The target is a lattice parameter c of 27.8148 Å ± 0.0500 Å for Ca5Se4O (I4/mmm). The required pressure is found from PBEsol runs in VASP. The accessible settings are restricted to 0, 2, 4 and 8 GPa.

The first run, at 0 GPa, gives 28.1526 Å. With the value too high, the next step follows from physics: pressure usually shortens the lattice parameters. Hence 4 GPa, giving 27.5838 Å. The linear estimate is about 2.4 GPa. Its nearest available setting, 2 GPa, returns 27.8461 Å. This is within tolerance of the target, and no further runs are needed.

All runs described above are listed below in the order performed.

\begin{tabular}{lr}
\hline
pressure (GPa) & c (Å) \\
\hline
0 & 28.1526 \\
4 & 27.5838 \\
2 & 27.8461 \\
\hline
\end{tabular}